I look for a band gap of 1.9 eV, within 0.2 eV, among 12 crystals of space group Pm. The calculations are done with G0W0@PBE in VASP, one crystal at a time. The geometries used here come from an earlier relaxation with PBEsol, which is a different method.

I already know the mean atomic mass of all candidates. Here it is:

| candidate | mean atomic mass (u) |
|---|---|
| RbNaH2O2 | 23.7 |
| AlGa3As2P2 | 56.0 |
| YBiH2O4 | 45.5 |
| Al2Ga2PN3 | 33.3 |
| KNaH2O2 | 16.0 |
| Ga5InAs3P3 | 65.1 |
| HfTi3O8 | 37.5 |
| CsNaH2O2 | 31.7 |
| YAlIn2N4 | 50.2 |
| GaIn3S4 | 67.8 |
| HfSiGeSnO8 | 43.8 |
| Ga2In2AsP3 | 67.1 |

Among crystals of space group Pm, a higher mean atomic mass has mostly gone with a smaller band gap in earlier results, so I let that steer the search.

My first choice is CsNaH2O2, with a result of 5.0 eV. Too high, then. I move to Ga5InAs3P3, whose mean atomic mass is higher at 65.1 u, and get 1.4 eV. A linear estimate from the last two runs gives a mean atomic mass of about 60.5 u. The closest candidate still available is AlGa3As2P2, at 56.0 u, and it comes out at 1.9 eV. This is near enough to 1.9 eV, and I take this crystal as the one sought.